Picking one of the crystals of space group P-6m2 by its density

The search covers 15 crystals of space group P-6m2, looking for a density of 5.598 g/cm³ within 0.300 g/cm³. I calculated the density for one candidate at a time, with PBE in VASP. What we did know from the start is the mean atomic mass of each crystal:

| candidate | mean atomic mass (u) |
|---|---|
| HoTeI | 139.8 |
| Si4PI | 45.0 |
| B3Sb2P | 51.2 |
| Dy3TaF2 | 117.7 |
| Be2S | 16.7 |
| KHf3O2 | 101.1 |
| B2Te | 49.7 |
| Be3Te4 | 76.8 |
| CsPtS | 120.0 |
| ZrPd3Ge2 | 92.6 |
| LiCl | 21.2 |
| ZnBe4Se | 30.1 |
| Ga | 69.7 |
| B2C | 11.2 |
| ScAl4N | 27.8 |

Among crystals of space group P-6m2, a higher mean atomic mass has mostly gone with a higher density in earlier results. I used that to guide the choice.

I started with KHf3O2, which gives 8.901 g/cm³.

The result is above the target. I therefore moved to a crystal with a lower mean atomic mass, namely Si4PI (45.0 u), which gives 3.887 g/cm³.

A linear estimate from the last two runs gives a mean atomic mass of roughly 64.1 u. The nearest crystal still available is Ga (69.7 u), with a result of 5.441 g/cm³.

This crystal is the answer, since its result is within the tolerance of the target.